A target volume per atom of 10.035 Å³, with a tolerance of 0.020 Å³, is set for Co (hcp). The required pressure is located by calculations with PBEsol in VASP. Only the settings 0, 2.5, 5, 7.5 and 10 GPa are available for runs.

A value of 10.312 Å³ results from the initial run at 0 GPa. The value obtained so far is too high. Since pressure lowers the volume per atom, 2.5 GPa was run next, and 10.212 Å³ was obtained. A straight line through the last two runs reaches the target at about 6.9 GPa. The nearest available setting, 7.5 GPa, gives 10.029 Å³. This lies within the tolerance of the target, and the search is stopped here.